# Finding the thickness of a film with (100) faces that gives TaMo2 (Fmmm) a chosen surface energy

At which thickness of a film with (100) faces does the surface energy of TaMo2 (Fmmm) reach 3.370 J/m², within 0.001 J/m²? Calculations with MACE-MPA-0 in MACE answer this. Calculations can be run only at the settings 4.8, 6.3, 7.9 and 9.5 Å, so the answer has to be taken from among these values.

Starting at 6.3 Å, the calculation gives 3.336 J/m². With the result too low and only one point so far, a second run at 4.8 Å is needed. It yields 3.290 J/m². The change went the wrong way. A run at 7.9 Å, on the other side, follows and gives 3.367 J/m². The value moved toward the target without reaching it. Going further, to 9.5 Å, gives 3.370 J/m². Since this falls within the tolerance, the search is complete after four runs.